Which of 8 crystals of space group Cm that contain carbon has a minimum direct gap of 2.37 eV, within 0.08 eV? We calculate the minimum direct gap with PBE in GPAW 26.7.0, one candidate at a time. The crystal structures used here had been relaxed beforehand with PBEsol. We already have the mean atomic mass for each crystal, as follows.

| candidate | mean atomic mass (u) |
|---|---|
| HfSiC2 | 57.65 |
| Si3SnC4 | 31.38 |
| KLaC2O6 | 29.80 |
| Si3GeC4 | 25.62 |
| TiSiC2 | 24.99 |
| Si3Ge3SnC | 54.11 |
| NaLuC4 | 41.00 |
| Si3PbC4 | 42.44 |

Earlier results for crystals of space group Cm that contain carbon show that those with a higher mean atomic mass mostly have a smaller minimum direct gap, and we use this to guide the choice.

1. The first candidate is HfSiC2, and its minimum direct gap comes out as 0.90 eV.
2. This is too low, so we move to a crystal with a lower mean atomic mass: Si3PbC4, with 42.44 u. It gives 1.63 eV.
3. A linear estimate from the last two results places the target near a mean atomic mass of 27.02 u. The nearest remaining candidate is Si3GeC4 (25.62 u), which yields 2.79 eV.
4. We next take Si3SnC4, whose mean atomic mass of 31.38 u is closest to the linear estimate of 31.71 u from the last two results. It gives 2.33 eV.

That is within the tolerance, so the search ends with this crystal.